Objective: find the strain along [11-20] under uniaxial stress at which the transverse strain of InSe (P6_3/mmc) reaches 0.05 %, within 0.02 %. Method: HSE06+D3 calculations in VASP 6.6.1. Runs are available only at the following settings: -1, -0.5, +0.5 and +1 %.

The search starts at +1 %, which gives -0.30 %. The current value is too low. Since a crystal that is stretched in one direction usually shrinks across it, the next run uses -0.5 %. It gives 0.06 %. The target of 0.05 % is met within tolerance, and the search stops here.